## Search for the strain along [0001] under uniaxial stress that gives Cu2SeS (P3m1) a target volume per atom

The question is at which strain along [0001] under uniaxial stress the volume per atom of Cu2SeS (P3m1) reaches 18.84 Å³, within 0.01 Å³. Calculations with MACE-MPA-0 in MACE answer it. Runs are possible only at the following settings: -0.75, 0, +0.75 and +1.5 %.

The first setting is +0.75 %. It yields 18.77 Å³.

Status: the value is too low. Known relation: stretching a crystal usually gives it more volume. Next setting: +1.5 %. Result: 18.84 Å³. The condition is fulfilled. No further runs are needed.